# Matching a required density within crystals that contain silver

Among 13 crystals that contain silver, one with a density of 6.44 g/cm³, within 0.40 g/cm³, is sought. Calculations use LDA in VASP, one candidate per run.

The mean atomic mass of each candidate is already known and is listed below.

```
candidate,structure,mean atomic mass (u)
Mg3Ag5,C222,77
AgW,Cmme,146
BaZrAg2Sb4,P4mm,116
AgNO3,R-3c,34
NbAgIrMo,Pmm2,122
InAgO,Cmme,80
Li2AgPb,F-43m,82
MnAgPtSn,F-43m,119
InCdAg,Fmmm,112
AgBiO2,R-3m,87
LiIn2AgPt4,P4/mmm,141
LiAg,CsCl type,57
GaAgSe2,P-4m2,84
```

Earlier results for crystals that contain silver show that a higher mean atomic mass mostly goes with a higher density. This guides the choice among crystals that contain silver. The search starts with AgW, which gives 15.32 g/cm³. To bring the value down, a crystal with a lower mean atomic mass is taken: LiAg, at 57 u. Its result is 6.71 g/cm³. This crystal is the one sought. The search is complete.